Which of 9 point defects in crystals that contain boron has a change in volume per atom of -0.7 %, within 0.1 %? The change in volume per atom is calculated with r2SCAN+D3(BJ) in the unnamed plane-wave code, one candidate at a time.

The distance to the site's neighbours of each candidate is known from earlier calculations:

| candidate | crystal structure | defect | mean distance to neighbours (Å) |
|---|---|---|---|
| AgBC4N4 | P-43m | P-doped, cell of 40 atoms | 1.5367 |
| BP | wurtzite | Sn-doped, cell of 72 atoms | 2.3270 |
| TiNbB2 | Amm2 | Mg-doped, cell of 28 atoms | 2.4571 |
| SiB3 | Imma | Se-doped, cell of 64 atoms | 2.0648 |
| GaB5As6 | Cm | Si-doped, cell of 36 atoms | 2.0369 |
| Al3B2AsP4 | R3m | O-doped, cell of 40 atoms | 2.2629 |
| InB2N3 | P3m1 | Sn-doped, cell of 48 atoms | 2.0525 |
| ThB2C | R-3m | N-doped, cell of 24 atoms | 1.4610 |
| CuBS2 | I-42d | Ag-doped, cell of 40 atoms | 2.4147 |

Among point defects in crystals that contain boron, those with a larger distance to the site's neighbours have mostly had a larger change in volume per atom in earlier results, and the choice of candidates follows this. The first candidate is Ag-doped CuBS2, with a change in volume per atom of 1.5 %. This is too high, so a crystal with a smaller distance to the site's neighbours comes next: Si-doped GaB5As6, with 2.0369 Å. It gives -0.7 %. The value falls inside the tolerance, so the search stops with this crystal.